Among 14 crystals that contain indium, which reaches a density of 17.9 g/cm³ to within 0.3 g/cm³? Calculations with SevenNet at the SevenNet-0 level, one crystal at a time, decide it.

The known mean atomic mass of each candidate:

| candidate | mean atomic mass (u) |
|---|---|
| InPt6Bi (P4/mmm) | 186.78 |
| BaInH3 (cubic perovskite) | 51.03 |
| In6AsP5 (P-4m2) | 76.56 |
| Al5InAs6 (Cm) | 58.27 |
| Li6In5Sn (P3m1) | 61.20 |
| AlGaInSb3 (Cm) | 96.13 |
| La2InNi2 (P4/mbm) | 102.01 |
| InAgO (C2/m) | 79.56 |
| InTlS2 (P6_3/mmc) | 95.83 |
| Al3InN4 (P3m1) | 31.47 |
| InCuAgPt (Pmmm) | 120.33 |
| Sr2In2O5 (Ima2) | 53.88 |
| GaInAsP (Pmn2_1) | 72.61 |
| Sc2Al3In2N7 (R3m) | 35.61 |

Earlier results show that, for crystals that contain indium, the density is mostly higher when the mean atomic mass is higher. This guides which candidate comes next. The first candidate is Al5InAs6, with a density of 3.9 g/cm³. Too low. Next is InCuAgPt, with the higher mean atomic mass of 120.33 u, giving 12.1 g/cm³. Below the target, hence InPt6Bi next, whose mean atomic mass of 186.78 u is higher. Result: 17.8 g/cm³. This lies close enough to the target of 17.9 g/cm³, which makes this crystal the answer.